Calculations with PBEsol in VASP are used to find the biaxial strain in the (001) plane at which In7As3P3N (Imm2) has a volume per atom of 24.66 Å³, within 0.02 Å³. The workflow accepts -0.75, 0, +0.75 and +1.5 % as settings and no others.

The search starts at 0 %, where the result is 24.82 Å³.

It is known that stretching a crystal usually gives it more volume. As the value so far is too high, -0.75 % is the appropriate next setting. It yields 24.67 Å³. The result matches the target 24.66 Å³ within the tolerance, so no further runs are needed.